**Finding the biaxial strain in the (0001) plane that gives Si3Ge4Sn2C (R3m) a wanted density**

The aim is to find the biaxial strain in the (0001) plane at which Si3Ge4Sn2C (R3m) has a density of 4.74 g/cm³, to within 0.02 g/cm³. Runs are made with PET-OMAD-S in UPET. The calculations are limited to -1.5, 0, +1.5 and +3 %, and no other settings are possible.

At -1.5 % the result is 4.95 g/cm³.

Current value: too high. Because stretching a crystal usually lowers its density, the search moves toward +1.5 %. Result: 4.74 g/cm³.

Since this lies within the tolerance, the setting is accepted and the search ends.